## Finding the biaxial strain in the (001) plane at which AlP (zinc blende) reaches a given minimum direct gap

Runs with PBEsol in Quantum ESPRESSO 7.5 were made to find the biaxial strain in the (001) plane at which AlP (zinc blende) had a minimum direct gap of 3.055 eV, within 0.009 eV. Calculations could be carried out only at -1, -0.5, 0, +0.5 and +1 %.

The search began at 0 %, which gave 3.133 eV.

The result was too high. With only one point, the direction was unknown, so −0.5 % was tried next, and it gave 3.157 eV.

The last step had gone the wrong way, so the next run was made at +0.5 %, on the other side. It gave 3.061 eV.

With the result within the tolerance around the target of 3.055 eV, the search was complete after three runs.